Runs with PET-OMAD-S in UPET are used to find the strain along [0001] under uniaxial stress at which the maximum zone-centre phonon frequency without LO shift of Cu2Au (CdI2 type) equals 241.59 cm⁻¹ within 0.90 cm⁻¹. Calculations are available only at the following settings: -3, -2, -1 and 0 %.

Starting at 0 %, the run gives 235.88 cm⁻¹.

The opening run took the outermost setting and fell short of the target. This leaves a single direction open. Moving to -1 % gives 241.70 cm⁻¹.

The result is close enough to the target of 241.59 cm⁻¹, and the search stops here.

An interpolation between the runs gives about -0.98 % for exactly 241.59 cm⁻¹.